Our task concerns MgO (zinc blende). We look for the thickness of a film with (110) faces at which its electron affinity is 2.675 eV, within 0.004 eV. The calculations use PBE and run in VASP 6.6.1. Only the following settings can be chosen for a run: 6.5, 11.4, 16.3 and 21.2 Å.

First we try 16.3 Å. We obtain 2.656 eV. This value is too low. One run does not tell us which way to go. So we make a second run at 6.5 Å, which gives 2.737 eV.

One result is above the target and one is below. They come from 6.5 Å and 16.3 Å. So we run at 11.4 Å, between them, and obtain 2.676 eV. This result is within the tolerance. No more runs are needed.